Determination of the thickness of a film with (0001) faces at which SiO2 (P3_221) attains a target electron affinity

The question addressed here was at which thickness of a film with (0001) faces the electron affinity of SiO2 (P3_221) would equal 4.59 eV to within 0.01 eV. It was answered with PBE calculations in CP2K 2026.2. The grid of settings comprised 5.5, 7.3, 9.1 and 10.9 Å only.

The initial setting was 9.1 Å, giving 4.64 eV. The result exceeded the target. With only one point available, the direction of change was unknown, and a further run at 5.5 Å gave 4.82 eV. Since the previous step went the wrong way, a run at 10.9 Å, on the opposite side, was carried out. It yielded 4.59 eV. The result met the target of 4.59 eV within the tolerance, so no further runs were made.